At what pressure does the volume per atom of Zr2Hf3O10 (R-3m) reach 10.11 Å³, to within 0.03 Å³? We answer this with calculations using PBEsol in VASP. The runs are restricted to 0, 4, 8, 12 and 16 GPa, and no other settings can be used.

A first run at 12 GPa yields 10.23 Å³. The current value is too high, and pressure lowers the volume per atom. This points towards 16 GPa, where the result is 10.10 Å³. This is within the tolerance, so the search stops here. An interpolation between the runs suggests that the value would be exactly 10.11 Å³ at roughly 15.69 GPa.